Search over strain along [100] under uniaxial stress for the target density of RbCdGeAs2 (P-1)

This search looks for the strain along [100] under uniaxial stress at which the density of RbCdGeAs2 (P-1) comes to 5.06 g/cm³, within 0.01 g/cm³, using PET-MAD-S 1.6 in UPET. The search is limited to the settings -3.6, -2.4, -1.2 and 0 %.

At 0 %, the first calculation yields 4.99 g/cm³. Because stretching a crystal usually lowers its density, a result that is too low points to −2.4 % as the next setting. That run gives 5.06 g/cm³. This value falls within the tolerance, and the search concludes.